Objective: the biaxial strain in the (001) plane at which PtIrSi2 (Pmn2_1) has an in-plane stress of -8.00 GPa, to within 0.80 GPa. Method: PBEsol as implemented in GPAW 26.7.0. Calculations are available only at the following settings: -2, -1, +1 and +2 %.

The first run, at -1 %, gives -3.97 GPa. The current value is too high. Since more stretching needs more tensile stress, the next run uses -2 % and gives -8.27 GPa. This agrees with the target within the tolerance. The search ends after two runs. An interpolated value of about -1.94 % corresponds to exactly -8.00 GPa.